Adjusting biaxial strain in the (001) plane to set the volume per atom of In3Cu2Au2Sn (Pmm2)

The aim is to find the biaxial strain in the (001) plane at which the volume per atom of In3Cu2Au2Sn (Pmm2) equals 20.317 Å³ to within 0.010 Å³. Calculations were performed with SevenNet-0 in SevenNet 0.13.0. The computed settings are restricted to -0.5, 0, +0.5 and +1 %.

A first run was made at 0 %. It gives 20.175 Å³. The value obtained so far is too low, and stretching a crystal usually gives it more volume. The search therefore moved to +0.5 %, where the result is 20.250 Å³.

Drawing a straight line through the last two points places the target at about +0.95 %. The run at +1 %, the nearest available setting, gives 20.320 Å³. This is within the tolerance, and the search ends after three runs.

The complete set of runs, in the order performed, is given in the following table.

| strain (%) | volume per atom (Å³) |
|---|---|
| 0 | 20.175 |
| 0.5 | 20.250 |
| 1 | 20.320 |